## In search of the right strain along [010] under uniaxial stress: the uniaxial stress of Al2B4Sb2As3P (Cm)

The aim here is to find the strain along [010] under uniaxial stress at which Al2B4Sb2As3P (Cm) attains a uniaxial stress of 4.7 GPa, to within 0.5 GPa. The answer comes from calculations with PBEsol, run in the unnamed code. Calculations are available only at the following settings: -3, -1.5, +1.5 and +3 %.

The search begins at −3 %, where the result is −5.8 GPa.
It is well established that more stretching needs more tensile stress. As the current result was too low, the setting +1.5 % was the sensible next choice, and it returned 2.5 GPa.
A linear estimate from the two most recent results points to roughly +2.7 %. The closest setting that can be used is +3 %, and it yields 4.8 GPa.
The result falls within the tolerance, which concludes the search.